Among 11 films that contain gallium, the one with an ionisation energy of 6.2 eV, within 0.1 eV, was sought by calculating one candidate after another with PBEsol in VASP 6.6.1. Previous calculations supply the band gap for all candidates, listed in the table that follows.

| candidate | crystal structure | film | band gap (eV) |
|---|---|---|---|
| GaInS3(10-10) | R32 | 7.4 Å | 1.444 |
| AlGa4As4P(100) | I-4m2 | 4.0 Å | 1.499 |
| GaIn4As3P2(11-20) | R3m | 8.4 Å | 1.062 |
| Al2Ga3P4N(11-20) | R3m | 5.6 Å | 0.514 |
| Ga3As2P(100) | Pmn2_1 | 7.9 Å | 0.987 |
| Ga2AsN(010) | Cm | 16.0 Å | 1.017 |
| AlGaInAs3(11-20) | P3m1 | 8.2 Å | 1.043 |
| Al2GaP3(100) | Imm2 | 3.9 Å | 2.071 |
| Y2Sc4Ga3N9(10-10) | – | 8 Å, Y at the surface | 0.941 |
| AlGaIn2As3P(010) | Cm | 6.2 Å | 0.355 |
| Ga2SbP(110) | – | 9 Å, P at the surface | 0.345 |

Among films that contain gallium, a larger band gap has mostly gone along with a higher ionisation energy in earlier results, which served as a guide in this search.

1. AlGaIn2As3P(010) is taken first, and its ionisation energy comes to 5.1 eV.
2. To raise the value, the search moves to a larger band gap and takes GaInS3(10-10) (1.444 eV), which gives 6.3 eV.

This crystal meets the target within the tolerance and ends the search.